Biaxial strain in the (0001) plane required for a target maximum zone-centre phonon frequency without LO shift in WMoTe2S2 (P3m1)

Sought: the biaxial strain in the (0001) plane that gives WMoTe2S2 (P3m1) a maximum zone-centre phonon frequency without LO shift of 383 cm⁻¹ ± 2 cm⁻¹. Method: PET-OMat-S+D3(BJ). Program: UPET. Calculations are available only at 0, +1.5, +3 and +4.5 %.

Run 1: 0 %, result 426 cm⁻¹.
Run 1 was placed at a boundary setting and returned a value above the target. All remaining candidates lie on one side of it. The next run, at +1.5 %, returned 419 cm⁻¹.
Right direction, insufficient step. Continuing to +4.5 % gives 383 cm⁻¹.
This meets the target within the tolerance. No further runs were made.